### Finding the share of Al replaced by Ga that gives AlIn3N4 (P3m1) the wanted mean nearest-neighbour distance

We seek the share of Al replaced by Ga at which AlIn3N4 (P3m1) attains a mean nearest-neighbour distance of 2.0395 Å to within 0.0010 Å, determining it through LDA calculations in CP2K. Because runs can be performed only at 0, 33.3, 66.7 and 100 %, the discussion that follows is confined to these settings.

Starting at 33.3 %, one obtains 2.0432 Å. Being too high, the value calls for a second run to find the direction, and at 66.7 % this yields 2.0482 Å. Linear estimation from the two most recent results places the target near 9 %. The closest setting on offer is 0 %, where the result is 2.0389 Å. This value is within the tolerance of the target, so no further runs were needed, and the search was complete after three runs.